## Selection of a crystal from crystals that contain tellurium by its band gap

The aim is to find which of 8 crystals that contain tellurium has a band gap of 0.96 eV within 0.03 eV. Calculations with HSE06+D3(BJ) in VASP 6.6.1 treat the candidates one after the other. The crystal structures come from a prior relaxation with rVV10. We list the known mean atomic mass of the candidates below.

```
candidate       mean atomic mass (u)
AsPTe3 (C2/m)                     98
Ga4TeSe3 (Pm)                     80
Ga2TeSe (Pm)                      87
GaTe (Cm)                         99
As3PTe6 (Cm)                     102
As2Te3 (R-3m)                    107
Te4H6C13 (P-1)                    29
Ga4Te3Se (Pm)                     93
```

The choice of candidates follows a trend seen in earlier results for crystals that contain tellurium. In these, a higher mean atomic mass usually comes with a smaller band gap.

1. We start with GaTe and obtain a band gap of 0.72 eV.
2. The result lies below the target, which points to Ga2TeSe with its lower mean atomic mass of 87 u. It yields 0.95 eV.

This crystal fulfils the criterion, which concludes the search.